Searching crystals that contain tantalum for a given density of states near the Fermi level

The question is which of these 15 crystals that contain tantalum has a density of states near the Fermi level of 0.522 states/eV per atom, within 0.030 states/eV per atom. The density of states near the Fermi level is calculated with r2SCAN in VASP, one candidate at a time. The table lists the mean nearest-neighbour distance for each candidate, as obtained in earlier calculations.

\begin{tabular}{lrr}
\hline
candidate & structure & mean nearest-neighbour distance (Å) \\
\hline
TaNbW2C2N2 & Pmm2 & 2.21 \\
TaRh6W & P4/mmm & 2.71 \\
Hf2TaNbC4 & C2/m & 2.26 \\
Ta3Ge5 & P4/mmm & 2.81 \\
HfTaSi & P4/nmm & 2.72 \\
TaVW2 & Pmmm & 2.73 \\
Ta3NbN4 & P3m1 & 1.97 \\
TaReW & Amm2 & 2.74 \\
TaNbRu6 & P4/mmm & 2.74 \\
Rb2TaBr6 & Fm-3m & 2.83 \\
ScTaZnPt & P4mm & 2.79 \\
Ta2Nb3C5 & Immm & 2.23 \\
Sr2TiTaO6 & P4/mmm & 2.13 \\
Ti2Ta3C5 & C2/m & 2.19 \\
Ta3Si & Pm-3n & 2.63 \\
\hline
\end{tabular}

Among crystals that contain tantalum, a larger mean nearest-neighbour distance has mostly gone with a higher density of states near the Fermi level in earlier results, so the next candidate is chosen accordingly.

The search begins with Ta3NbN4, which gives 0.193 states/eV per atom. The last result lies below the target. Going to a larger mean nearest-neighbour distance, the choice is Hf2TaNbC4 with 2.26 Å, giving 0.283 states/eV per atom. Too low. The next candidate is Ta3Si, whose mean nearest-neighbour distance is larger at 2.63 Å, and it gives 1.031 states/eV per atom. No hit this time. The computed values point to a mean nearest-neighbour distance between 2.26 Å and 2.63 Å for the crystal we are after, and no remaining candidate sits in that range. Hf2TaNbC4 came closest with 0.283 states/eV per atom.